Our aim was to tune the biaxial strain in the (0001) plane until the density of GaN (wurtzite) came within 0.01 g/cm³ of 5.77 g/cm³. All runs were done in VASP with LAK. Our choice was restricted to the settings we could actually run, which were -1.5, -0.75, 0, +0.75 and +1.5 %.

At 0 %, the result is 5.90 g/cm³. Since stretching a crystal usually lowers its density and our value was too high, it made sense to try +1.5 % next. That run gave 5.77 g/cm³. That lies within the tolerance of the target, so no more runs are needed.